Task: find which of 11 crystals of space group I4_1md that contain silicon has a formation energy of -0.412 eV/atom within 0.100 eV/atom, calculating the formation energy with MACE-MPA-0 in MACE for one candidate at a time. Each candidate's volume per atom, taken from earlier calculations, is listed below.

```
candidate   volume per atom (Å³)
SiGeO4                       8.9
SiPbO4                      11.5
LaTiSi                      24.0
SnSiO4                      10.3
W2Si3Ge                     13.9
TaMoSi2Ge2                  14.8
TiSiO4                       9.3
LaAlSi                      22.9
HfSiO4                      10.3
LaMgSi                      25.4
TiSiN                       11.4
```

Earlier results for crystals of space group I4_1md that contain silicon show that those with a larger volume per atom mostly have a higher formation energy. This guides the choice. SnSiO4 comes first and yields -2.178 eV/atom. Too low, hence LaTiSi, with volume per atom 24.0 Å³, which is larger. It gives -0.319 eV/atom. This is the crystal sought. The search took two runs.